Crystals that contain iodine: selection by band gap

Among 13 crystals that contain iodine, a crystal is sought whose band gap is 2.759 eV, within 0.200 eV. Each candidate is calculated in turn with r2SCAN+rVV10, using VASP.

From earlier calculations, the candidates have the following values of volume per atom.

| candidate | structure | volume per atom (Å³) |
|---|---|---|
| LiI | rock salt | 26.614 |
| RbI | rock salt | 48.978 |
| GeI2 | CdI2 type | 35.650 |
| BiTeI | P3m1 | 38.587 |
| TlI | CsCl type | 36.931 |
| BiSeI | Pnma | 33.143 |
| MgI2 | R-3m | 34.423 |
| BiIO | Pnma | 25.447 |
| FeCoPI | Pmm2 | 18.567 |
| PdIClO8 | R3 | 14.110 |
| GeICl | Pnma | 30.159 |
| VMoP2I2 | P-6m2 | 24.597 |
| Ag2PbPI | P3m1 | 26.336 |

Earlier results for crystals that contain iodine show that those with a larger volume per atom mostly have a larger band gap. This guides the choice of candidates.

The search begins with MgI2. Its band gap is calculated as 3.785 eV. The value lies above the target. The next candidate has a smaller volume per atom: GeICl, at 30.159 Å³, which gives 2.733 eV. With the target at 2.759 eV, this result is close enough, and the search concludes with this crystal.